### Screening of crystals of space group F-43m for a chosen electron mean free path at 300 K

Calculations with PBEsol (unnamed code) were run on one candidate after the other to find which of 11 crystals of space group F-43m has an electron mean free path at 300 K of 2.82 nm, with a tolerance of 0.30 nm. Earlier calculations provide the Drude plasma energy of each candidate, as given in the table below.

| candidate | Drude plasma energy (eV) |
|---|---|
| GaAgPtRu | 4.93 |
| TaWMo2 | 7.10 |
| ZrInNi4 | 3.01 |
| InCu4Au | 6.93 |
| ZrTiIrMo | 5.15 |
| Cu4PdSn | 5.98 |
| Cu4AgSn | 6.71 |
| TiCu4Ir | 3.21 |
| TiNbRuMo | 5.76 |
| TiCu4Ag | 3.56 |
| ZrNi4Sn | 2.40 |

For crystals of space group F-43m, earlier results indicate that the electron mean free path at 300 K is mostly longer where the Drude plasma energy is higher. This relation was used to choose candidates.

First in line is TiCu4Ir, yielding 3.32 nm.

The value lies above the target. The search therefore moves to ZrInNi4, whose Drude plasma energy of 3.01 eV is lower, and obtains 3.82 nm.

This step, to ZrInNi4, took the result away from the target despite the rule of thumb, and the Drude plasma energy is therefore not all that matters. As the value is above the target, ZrNi4Sn is chosen next for its lower Drude plasma energy of 2.40 eV, and it gives 2.88 nm.

Hence this crystal is the one being looked for, and no further candidates need to be examined.